The density of crystals that contain boron: finding a match to a target

With r2SCAN in the unnamed plane-wave code, the density of 11 crystals that contain boron is calculated in turn to find one within 0.300 g/cm³ of 10.831 g/cm³.

The mean atomic mass of each candidate is already known:

| candidate | structure | mean atomic mass (u) |
|---|---|---|
| Sc3Al3In5BN12 | P31m | 40.37 |
| NaBF4 | Cmcm | 18.30 |
| ScBS3 | R-3c | 30.39 |
| AlWB | Cmcm | 73.88 |
| AlCu2BSe4 | I-4 | 60.10 |
| Al2InB3Sb6 | Cm | 77.65 |
| Ga5BP6 | Cm | 45.44 |
| AlB3As2P2 | R3m | 33.90 |
| OsB2 | P6_3/mmc | 70.62 |
| BaGaBO3F2 | P-62c | 37.98 |
| LiBS2 | I-42d | 20.47 |

Earlier results for crystals that contain boron show that those with a higher mean atomic mass mostly have a higher density. This guides the choice.

The first result, for BaGaBO3F2, is 5.080 g/cm³.

The value is too low, so AlWB is tried next for its higher mean atomic mass of 73.88 u. It gives 10.636 g/cm³.

Being close enough to 10.831 g/cm³, this crystal ends the search.